Picking, from crystals of space group C2/c, a crystal with a chosen band gap on the k-point mesh

Using VASP and PBE+U, the band gap on the k-point mesh of 12 crystals of space group C2/c is calculated candidate by candidate until one reaches 3.55 eV within 0.10 eV. Gaps under 0.1 eV are given as zero.

For each candidate, the formation energy from earlier calculations is listed here.

| candidate | formation energy (eV/atom) |
|---|---|
| Ta2Mn2Cr2O9 | -2.616 |
| CaCrF5 | -3.580 |
| MgVF5 | -3.467 |
| BaYNiF7 | -3.690 |
| Cs3RbCo2O5 | -1.503 |
| CaV4O7 | -2.575 |
| K5VO5 | -1.922 |
| Gd3Si2P4 | -0.744 |
| TaCrAgO5 | -2.197 |
| K3LiVO4 | -1.959 |
| Cs2Mn3O4 | -1.769 |
| CaTaCrO5 | -2.976 |

Since earlier results for crystals of space group C2/c show that a higher formation energy mostly comes with a smaller band gap on the k-point mesh, the formation energy serves as a guide.

Starting with K5VO5, the calculation gives a band gap on the k-point mesh of 2.56 eV.

As the value falls short of the target, the next candidate should have a lower formation energy. This is Ta2Mn2Cr2O9, at -2.616 eV/atom, which gives 1.77 eV.

For Ta2Mn2Cr2O9, the outcome runs against the tendency, so formation energy does not account for everything. The search goes on. To bring the value up, the next candidate has a lower formation energy: BaYNiF7 (-3.690 eV/atom). It returns 4.59 eV.

Next, a linear estimate gives a formation energy of about -3.294 eV/atom, and MgVF5, with -3.467 eV/atom, is the closest candidate left. It gives 2.42 eV.

From a linear estimate, the target corresponds to a formation energy near -3.583 eV/atom. The closest remaining crystal is CaCrF5, at -3.580 eV/atom, and its result is 3.55 eV.

Since this crystal meets the target, the search is complete after five runs.